Selecting among crystals that contain indium by maximum zone-centre phonon frequency without LO shift

The search asks which of 13 crystals that contain indium has a maximum zone-centre phonon frequency without LO shift of 373 cm⁻¹, within 3 cm⁻¹. The maximum zone-centre phonon frequency without LO shift is calculated with GFN1-xTB in tblite, one candidate at a time. For each candidate, the bulk modulus is already available from earlier calculations and is collected in the table that follows.

| candidate | structure | bulk modulus (GPa) |
|---|---|---|
| GaIn5P6 | P3m1 | 69 |
| AlGa3InP5 | R3m | 71 |
| Ga3InAs4 | P-43m | 61 |
| Al2InAsP4 | P3m1 | 67 |
| In8As5P3 | P2 | 58 |
| In5As4P | Cm | 55 |
| Ga5In3P8 | P3m1 | 71 |
| In4SbP3 | I-42m | 63 |
| In5As2P3 | C2 | 61 |
| AlGa2In2P5 | I-4m2 | 72 |
| In8As3P5 | Pm | 62 |
| In8As5P3 | Amm2 | 58 |
| Al2Ga2InP5 | Imm2 | 71 |

For crystals that contain indium, earlier results show that the bulk modulus and the maximum zone-centre phonon frequency without LO shift mostly rise together, with a higher bulk modulus usually meaning a higher maximum zone-centre phonon frequency without LO shift. This pattern guided which candidates were tried. For In8As5P3 (P2), the first crystal tried, the result is 336 cm⁻¹. That result is too low, so the next candidate is a crystal with a higher bulk modulus: In4SbP3, whose bulk modulus is 63 GPa. It gives 337 cm⁻¹. Since the value lies below the target, the search moves to a higher bulk modulus and takes Al2InAsP4 (67 GPa), which yields 380 cm⁻¹. The search ended after three runs without a match. Taken together, the results so far and the rule that guided the search point to a crystal with a bulk modulus between 63 GPa and 67 GPa, but none of the untried candidates falls in that range. The closest result was that of Al2InAsP4, at 380 cm⁻¹.